The aim is to find the pressure at which the volume per atom of SrFe2As2 (I4/mmm) reaches 15.59 Å³, within 0.09 Å³. Calculations with PBEsol in VASP 6.6.1 are used. Only the settings 0, 2.5, 5 and 10 GPa are accessible to the calculations.

We start at 0 GPa and obtain 17.39 Å³. The current value is too high, and pressure lowers the volume per atom. The search therefore moves to 5 GPa, which yields 16.27 Å³.

The last two runs, joined by a straight line, point to about 8.0 GPa. The nearest setting, 10 GPa, gives 15.57 Å³. This lies within the tolerance, and the search is complete.